The target is a maximum zone-centre phonon frequency without LO shift of 259.81 cm⁻¹, within 20.00 cm⁻¹. The candidates are 11 crystals of space group P4/nmm. They are calculated one after the other with SevenNet-l3i5 in SevenNet. We start from earlier calculations of the mean nearest-neighbour distance. The table gives it for every candidate.

\begin{tabular}{lr}
\hline
candidate & mean nearest-neighbour distance (Å) \\
\hline
BaClF & 2.879 \\
CaClF & 2.575 \\
KLiTe & 3.100 \\
NbCrC & 2.062 \\
ZrNbC2 & 2.256 \\
MgGaN & 2.040 \\
SrClF & 2.723 \\
In2BiN & 2.551 \\
CaZn2Ga2 & 2.665 \\
TiAu & 2.738 \\
NaMgSb & 3.004 \\
\hline
\end{tabular}

Earlier work on crystals of space group P4/nmm links mean nearest-neighbour distance to maximum zone-centre phonon frequency without LO shift. A larger mean nearest-neighbour distance mostly comes with a lower maximum zone-centre phonon frequency without LO shift. The choice of candidates follows this.

For the first candidate, CaClF, the maximum zone-centre phonon frequency without LO shift is 325.58 cm⁻¹. Since the result is too high, the next choice is SrClF, with a larger mean nearest-neighbour distance of 2.723 Å. The calculation gives 301.65 cm⁻¹. The last two results, joined by a straight line, suggest a mean nearest-neighbour distance of about 2.982 Å. Next is NaMgSb, whose mean nearest-neighbour distance of 3.004 Å comes nearest. It gives 221.35 cm⁻¹. A straight line through the two latest results hits the target at a mean nearest-neighbour distance of roughly 2.869 Å. The best match left is BaClF with 2.879 Å. Its value is 265.62 cm⁻¹. This is within the tolerance. The search is complete.